Selecting a crystal by elastic constant C44 from crystals that contain gallium

Of 14 crystals that contain gallium, one is sought whose elastic constant C44 comes to 132.11 GPa, within 4.00 GPa. Each candidate is calculated in turn with PET-MAD-S 1.6+D3(BJ) in UPET.

The following table lists the volume per atom for every candidate, taken from earlier calculations.

| candidate | structure | volume per atom (Å³) |
|---|---|---|
| Ga2SeS | P-3m1 | 22.85 |
| GaInTeSe | P-6m2 | 29.73 |
| Al2Ga2InAs5 | R3m | 23.58 |
| GaAlN2 | P3m1 | 10.80 |
| AlGa2Sb3 | I-4m2 | 28.64 |
| Ga5SbAs2P2 | R3m | 22.52 |
| Sc2GaN3 | P-3m1 | 10.51 |
| Ga2In2TeSe3 | P3m1 | 28.35 |
| GaP | wurtzite | 19.94 |
| AlGa4InAs6 | P3m1 | 23.40 |
| AlGa4As5 | I-4 | 22.47 |
| GaTlGe2Te2 | R3m | 29.61 |
| Al3GaSbAs3 | R3m | 24.10 |
| Al3Ga3WO12 | R3 | 9.43 |

Earlier results for crystals that contain gallium show that those with a larger volume per atom mostly have a lower elastic constant C44. This guides the choice among the candidates.

First comes GaTlGe2Te2. Its elastic constant C44 is 11.30 GPa.

To raise the result, a crystal with a smaller volume per atom is taken: Sc2GaN3 (10.51 Å³). Its result is 111.64 GPa.

Since the value lies below the target, Al3Ga3WO12 is chosen next for its smaller volume per atom of 9.43 Å³. It yields 133.10 GPa.

This is the crystal that was looked for, and the search stops here.